Searching crystals of space group Pmm2 that contain oxygen for a target density

There are 11 crystals of space group Pmm2 that contain oxygen to choose from. We want one with a density of 8.30 g/cm³, give or take 0.10 g/cm³. We calculate one candidate at a time with PBEsol in the unnamed plane-wave code.

Below is the known mean atomic mass for each candidate.

```
candidate,mean atomic mass (u)
Cr3MoO12,27.75
BaSrTi2O6,41.67
Ca2In2O5,43.31
Ta2NbVO10,47.55
Ba2VAlO6,44.86
ZrHf2GeO8,54.07
ReW3O12,58.11
Sr4ZrHfTi2O12,45.40
Ba2SrZr3O9,52.00
ZrHf2SnO8,57.91
LaNbPb2O6,74.22
```

Earlier results for crystals of space group Pmm2 that contain oxygen show a trend. Those with a higher mean atomic mass mostly have a higher density. I used this to choose the next candidate.

Our first candidate is ZrHf2SnO8, with a calculated density of 8.62 g/cm³.

This is too high. So we pick a crystal with a lower mean atomic mass: ZrHf2GeO8, with 54.07 u. It gives 8.32 g/cm³.

The value is close enough to 8.30 g/cm³. This crystal is the answer.